## Fermi velocity of WSiGe (I4mm) as a function of biaxial strain in the (100) plane

At which biaxial strain in the (100) plane does the Fermi velocity of WSiGe (I4mm) reach 4.85 ×10⁵ m/s, within 0.03 ×10⁵ m/s? PBEsol calculations in VASP are used to find out. Only 0, +0.75, +1.5 and +2.25 % can be used as settings for the runs.

We start at 0 % and obtain 4.94 ×10⁵ m/s.

Since the first run, at the extreme setting, came out too high, the search can only move in one direction. +1.5 % comes next and gives 4.68 ×10⁵ m/s.

A straight line through the last two runs reaches the target at about +0.52 %. The nearest available setting is +0.75 %, which gives 4.78 ×10⁵ m/s.

No setting meets the target. Adjacent settings 0 % and +0.75 % give results on either side of 4.85 ×10⁵ m/s, neither within the tolerance. With 4.78 ×10⁵ m/s, +0.75 % is the closer of the two. A linear estimate between them places the target at about +0.42 %.